Question: which of 12 crystals that contain indium has an effective electron mass of 0.18 mₑ, within 0.02 mₑ? The effective electron mass is calculated one candidate at a time with r2SCAN in VASP 6.6.1.

Each candidate's minimum direct gap is already known from earlier calculations, as listed below.

```
candidate	minimum direct gap (eV)
Ca2TaInO6 (I4/m)	4.592
ScInSiGeO7 (P1)	3.987
Sc2Al2In3N7 (R3m)	2.505
Al3GaInP5 (R3m)	1.743
Ga5InN6 (R3)	1.748
CaZrIn2O6 (R32)	3.543
AlIn2Sb3 (Imm2)	0.624
Al2GaIn5N8 (Cm)	0.921
Sc2In2P3F3 (C2)	0.865
Sc4GaIn2N7 (I4mm)	0.727
GaIn3Te4 (I422)	0.393
Ga3In2As5 (Cm)	0.424
```

Earlier results for crystals that contain indium show that those with a larger minimum direct gap mostly have a larger effective electron mass. This guides the choice of the next candidate.

Starting with Sc2In2P3F3: 0.28 mₑ. Above target. Next is GaIn3Te4, with a smaller minimum direct gap of 0.393 eV: 0.17 mₑ. This crystal is the one that was looked for, and the search ends.